I wanted to know at which pressure the Poisson's ratio of Li (bcc) would come to 0.361, within 0.003. This was worked out with PBEsol calculations in VASP 6.6.1. The only settings at which runs could be carried out were 0, 1, 2 and 3 GPa.

The search began at 3 GPa, with a result of 0.411.

Since the first run had been at the end of the available settings and its value was too high, the remaining candidates all lay on one side. Running 2 GPa next gave 0.401.

The last step had not gone far enough, although the direction was correct. The next run, at 1 GPa, gave 0.384.

The last two runs, joined by a straight line, pointed to about −0.4 GPa. Since the nearest available setting was 0 GPa, the run was made there. It gave 0.360.

As this was close enough to 0.361, the search was finished.